### A search by change in volume per atom among indium-doped crystals

Which of 14 indium-doped crystals has a change in volume per atom of 3.515 %, within 0.100 %? We calculate the change in volume per atom with PET-OMat-S in UPET, one candidate at a time. Earlier calculations give the distance to the site's neighbours of each candidate, as the following table lists.

| candidate | crystal structure | defect | mean distance to neighbours (Å) |
|---|---|---|---|
| Lu2CdS4 | spinel | In-doped, cell of 28 atoms | 2.6686 |
| Al7CuRu8 | I4/mmm | In-doped, cell of 32 atoms | 2.6837 |
| Ge2SiN4 | Cc | In-doped, cell of 28 atoms | 2.0759 |
| Al4CuPt | I422 | In-doped, cell of 24 atoms | 3.0863 |
| ZrHfS4 | P2_1/m | In-doped, cell of 24 atoms | 2.7051 |
| SnO2 | P4_2/mnm | In-doped, cell of 24 atoms | 2.1653 |
| MgScB4 | Pmmm | In-doped, cell of 24 atoms | 2.5718 |
| MgZn2Cd3S6 | P3m1 | In-doped, cell of 36 atoms | 2.5099 |
| TiZnCdSe4 | I-4 | In-doped, −3% biaxial strain in the (001) plane, cell of 35 atoms | 2.6346 |
| Sr2NiMoO6 | I4/m | In-doped, cell of 40 atoms | 2.1361 |
| MgZnCdO3 | P3m1 | In-doped, cell of 24 atoms | 2.2212 |
| Mg4ZnO5 | I4/m | In-doped, cell of 40 atoms | 2.2425 |
| Cd5Te4S | R3m | In-doped, cell of 30 atoms | 2.8598 |
| BaBBiS4 | P-1 | In-doped, cell of 42 atoms | 2.4678 |

The choice follows a trend from earlier results for indium-doped crystals: those with a larger distance to the site's neighbours mostly have a smaller change in volume per atom. A first calculation for In-doped BaBBiS4 yields 2.707 %. The result lies below the target. We therefore turn to In-doped Mg4ZnO5, whose distance to the site's neighbours of 2.2425 Å is smaller, and obtain 3.220 %. From a straight line through the last two results, the target corresponds to a distance to the site's neighbours of about 2.1129 Å. Of the crystals left, In-doped Sr2NiMoO6 (2.1361 Å) fits best and returns 2.149 %. With In-doped Sr2NiMoO6, the result departs from the target despite the rule of thumb, so the distance to the site's neighbours alone does not settle it. Since the value is too low, we choose In-doped Ge2SiN4, with a smaller distance to the site's neighbours of 2.0759 Å. The calculation gives 3.520 %. With this result, the search has found the crystal it needs.